The task is to find, among 12 crystals that contain zirconium, one whose density of states near the Fermi level equals 1.481 states/eV per atom to within 0.030 states/eV per atom. Candidates are calculated one after another with PBE, using Quantum ESPRESSO 7.5. Previous calculations have established the volume per atom of all the candidates, which are summarised in the table below.

```
candidate    structure  volume per atom (Å³)
Zr3NbN4          P-6m2                  11.7
Zr3Hf       Cu3Au type                  23.0
ZrTi2V2N5         Immm                   9.8
Zr6CN3              R3                  14.8
ZrTa2NbN4         P3m1                  13.6
Zr2TiAl        Heusler                  20.0
ZrIr3       Cu3Au type                  15.7
ZrNiSi2         Pmn2_1                  14.5
ZrMo3N4           P2/m                  10.6
Zr3N2              R3m                  14.6
ZrTiPt2Si4          Pm                  15.3
ZrCo2Si2        I4/mmm                  13.5
```

The choice of candidates is guided by a trend seen in earlier results for crystals that contain zirconium, in which a larger volume per atom is mostly accompanied by a higher density of states near the Fermi level.

The search starts with ZrMo3N4, which gives 0.457 states/eV per atom. The last result lies below the target, which points to a crystal with a larger volume per atom. Zr2TiAl, at 20.0 Å³, produces 1.155 states/eV per atom. Since the value is too low, the next candidate should have a larger volume per atom. Zr3Hf, with 23.0 Å³, gives 1.487 states/eV per atom. The result identifies this crystal as the one sought, which concludes the search.